**Ga4As3P (P-43m): finding the share of As replaced by Sb that gives a target mean nearest-neighbour distance**

We sought the share of As replaced by Sb at which the mean nearest-neighbour distance of Ga4As3P (P-43m) reaches 2.5452 Å, within 0.0050 Å. The mean nearest-neighbour distance was calculated with PET-OMat-S in UPET. Only 0, 33.3, 66.7 and 100 % are available as settings for the runs.

The first run, at 66.7 %, gives 2.5139 Å. The value is too low, and one run does not show which way to go. A run at 100 % gives 2.5434 Å. The target was 2.5452 Å, and this result is within the tolerance. The search ended after two runs.